Searching crystals that contain aluminium for a target band gap

Which of 9 crystals that contain aluminium has a band gap of 7.389 eV, within 0.200 eV? We calculated the band gap for one candidate at a time with G0W0@PBEsol in VASP 6.6.1. The geometries used here come from an earlier relaxation with PBEsol. The candidates with their known mean atomic mass:

| candidate | mean atomic mass (u) |
|---|---|
| Al2InSb3 (I-4m2) | 89.01 |
| AlTlSe2 (I4/mcm) | 97.33 |
| Y2AlGaO6 (R-3) | 37.05 |
| YAlO3 (R-3c) | 32.78 |
| Al3GaAs2P2 (P3m1) | 45.31 |
| AlGa4InP6 (R3) | 50.54 |
| ScAl2InN4 (Pm) | 33.72 |
| AlGaAg2O4 (P-3m1) | 47.06 |
| AlIn3N4 (P-43m) | 53.43 |

For crystals that contain aluminium, earlier results show that a higher mean atomic mass mostly goes with a smaller band gap. The choice of candidate follows this.

Starting with AlTlSe2, we obtain 1.065 eV. Too low. A lower mean atomic mass should help, so Y2AlGaO6 (37.05 u) comes next, giving 6.982 eV. Linearly, the target should lie at a mean atomic mass of about 32.90 u. The nearest remaining crystal is YAlO3 (32.78 u), which gives 7.263 eV. That identifies the crystal sought, and no further candidates are needed.